For TaAlO4 (Cmmm), the pressure giving a mean nearest-neighbour distance of 1.9179 Å within 0.0020 Å is located by calculations with PET-OMAD-S in UPET 0.3.1. Calculations are available only at the following settings: 0, 3, 6 and 9 GPa.

A first calculation at 0 GPa gives 1.9402 Å.

It is known that pressure usually brings the atoms closer together. As the value was too high, the search moved to 6 GPa, and the result was 1.9180 Å. This lies within the tolerance of the target value, and the search ends here.